We look among 13 films that contain gallium for one with an electron affinity of 4.36 eV, within 0.02 eV. The candidates are calculated one after the other with PBE, using GPAW 26.7.0. The calculations use structures that had previously been relaxed with PBEsol. For each candidate, the band gap is already known from previous calculations. These values are collected below.

\begin{tabular}{lrrr}
\hline
candidate & crystal structure & film & band gap (eV) \\
\hline
AlGaSbP(11-20) & P3m1 & 6.1 Å & 0.437 \\
GaAgSe2(110) & I-42d & 6.3 Å & 1.416 \\
AlGa2AsP2(010) & Cm & 7.8 Å & 1.182 \\
Ga5As3P2(100) & Imm2 & 3.9 Å & 1.740 \\
GaIn2P3(100) & I-4m2 & 8.1 Å & 1.232 \\
Ga2AsN(11-20) & R3m & 5.4 Å & 0.374 \\
Al2GaInS6(010) & Cm & 5.5 Å & 1.842 \\
Al2GaAs2P(11-20) & P3m1 & 5.9 Å & 0.329 \\
GaAlAs2(010) & Cm & 10.1 Å & 0.781 \\
AlGa2InO6(100) & – & 12 Å, In at the surface & 2.436 \\
Ga2InSb2As(11-20) & P3m1 & 6.5 Å & 0.176 \\
GaHO2(010) & Pnma & 7.4 Å & 2.603 \\
GaInP2(11-20) & R3m & 8.0 Å & 1.345 \\
\hline
\end{tabular}

Among films that contain gallium, a larger band gap has mostly gone together with a smaller electron affinity in earlier results, and this is used to choose among the candidates.

We start with Al2GaAs2P(11-20). Its electron affinity is 5.02 eV. Since the value exceeds the target, the next candidate should have a larger band gap. This is Ga5As3P2(100), at 1.740 eV, which yields 3.49 eV. The last two results, taken on a straight line, point to a band gap of about 0.938 eV. We therefore take GaAlAs2(010), whose band gap of 0.781 eV is nearest, and obtain 4.24 eV. From the last two results, a straight line suggests a band gap of about 0.628 eV. The remaining candidate closest to this is AlGaSbP(11-20) (0.437 eV), giving 4.47 eV. The search ends here without a match. Judging by the results so far and the rule that guided the search, the crystal sought should have a band gap between 0.437 eV and 0.781 eV, yet none of the candidates still untried falls in that range. The closest result was that of AlGaSbP(11-20), at 4.47 eV.